# Picking from crystals that contain niobium by effective hole mass

Candidates are 12 crystals that contain niobium. Want effective hole mass at 2.0 mₑ, within 0.1 mₑ. r2SCAN in the unnamed plane-wave code, one at a time. Known from earlier runs: the band gap of each candidate. See the table.

```
candidate       structure  band gap (eV)
Na3LiNb4O12            C2            4.2
NbBiO4             Cmc2_1            2.8
NbAlSiGeO8          I-4m2            3.8
TaNbS5                 P1            0.6
ScNbSiGeO8          I-4m2            3.5
BaSr4Ta2Nb2O15       P3m1            3.7
NbCu3Se3S             R3m            1.6
LiNb2HO6               R3            3.5
NbBiO4              P-4m2            0.7
TaNbV2O10              Pm            2.1
Na2Nb2S3O3             R3            1.4
Mg2Nb2O7             C2/m            3.9
```

We pick using a trend seen before in crystals that contain niobium. Those with a larger band gap mostly have a larger effective hole mass. The trend is not assumed beyond crystals that contain niobium.

Run 1 is BaSr4Ta2Nb2O15. Its effective hole mass comes out at 1.5 mₑ.

Too low a result points to a larger band gap, and Na3LiNb4O12, at 4.2 eV, is calculated next, yielding 3.3 mₑ.

Linear estimate: band gap near 3.8 eV. Nearest remaining candidate is NbAlSiGeO8, at 3.8 eV. Got 2.3 mₑ.

End of search. Going by the results and the rule used, the band gap we want is between 3.7 eV and 3.8 eV. No candidate left to try is in that window. Nearest so far: NbAlSiGeO8 (2.3 mₑ).